Candidate search for a specified ionisation energy among films with (001) faces

This search looked for a crystal among 13 films with (001) faces whose ionisation energy was 3.92 eV to within 0.20 eV. Each candidate was calculated separately with HSE06 in Quantum ESPRESSO. The crystal structures had been relaxed with r2SCAN before these calculations. For each candidate, band gap was available from earlier calculations and is shown here.

\begin{tabular}{lrrr}
\hline
candidate & crystal structure & film & band gap (eV) \\
\hline
MgNb2S4(001) & Pnnm & 8.4 Å & 0.559 \\
NaHS(001) & P2\_1/m & 11.6 Å & 4.305 \\
LiScO2(001) & P4\_12\_12 & 6.6 Å & 4.511 \\
CaMoO4(001) & I4\_1/a & 11.3 Å & 4.787 \\
TiO2(001) & Pbcn & 7.3 Å & 3.641 \\
CaCl2(001) & Pnnm & 10.3 Å & 6.214 \\
CaBr2(001) & rutile & 4.4 Å & 5.857 \\
BaO(001) & rock salt & 8.4 Å & 2.938 \\
CdCl2(001) & Pnnm & 7.8 Å & 4.113 \\
ZrTiO4(001) & P2\_1 & 5.1 Å & 4.160 \\
CaSO4(001) & Cmcm & 10.5 Å & 7.189 \\
SiO2(001) & rutile & 4.0 Å & 3.892 \\
La3SiI5(001) & P-1 & 9.1 Å & 1.046 \\
\hline
\end{tabular}

Earlier results for films with (001) faces showed that those with a larger band gap mostly had a higher ionisation energy. This guided the choice of candidates.

The first calculation, for ZrTiO4(001), gave 5.54 eV.

Since the last result exceeded the target, BaO(001) was tried next, as its band gap of 2.938 eV was smaller. It gave 3.84 eV.

The tolerance was met with this crystal, and the search ended.